For Cd2Bi (P6_3/mmc), the aim is a volume per atom of 26.2 Å³ within 0.1 Å³, reached by varying the pressure. The runs use PBE in Quantum ESPRESSO 7.5. Calculations are available only at the settings 0, 1.5, 3 and 6 GPa.

The first run, at 0 GPa, gives 27.1 Å³.
The value obtained so far is too high. Since pressure lowers the volume per atom, the next run uses 1.5 GPa, which gives 26.2 Å³.
This is within the tolerance, and the search ends after two runs.